Density of Sr2HfTiO6 (P4mm) as a function of biaxial strain in the (001) plane

The biaxial strain in the (001) plane at which Sr2HfTiO6 (P4mm) has a density of 6.262 g/cm³ (tolerance 0.020 g/cm³) is determined from a series of PBEsol calculations with Quantum ESPRESSO. Calculations are available only at 0, +1.5, +3 and +4.5 %.

The first run, at 0 %, gives 6.392 g/cm³. The result is too high. The next setting, +3 %, was taken on the side indicated by the fact that stretching a crystal usually lowers its density. It gave 6.139 g/cm³. By a linear estimate from the two latest runs, the target lies at about +1.5 %. The run is made at +1.5 %, the nearest possible setting, and gives 6.269 g/cm³. This satisfies the tolerance for the target value 6.262 g/cm³, and the search ends after three runs.